# Effect of pressure on the volume per atom of GaAs (zinc blende)

The pressure at which GaAs (zinc blende) attains a volume per atom of 21.84 Å³, within 0.08 Å³, is sought through calculations with PBEsol in Quantum ESPRESSO. Results are available solely for 0, 1.5, 3 and 6 GPa.

Initially, at 0 GPa, the value is 22.68 Å³. With the current value too high, the search moves to 3 GPa, because pressure lowers the volume per atom. This setting gives 21.82 Å³. As this lies within the tolerance, no further runs are needed. The search took two runs. The exact target of 21.84 Å³ corresponds, by interpolation, to about 2.93 GPa.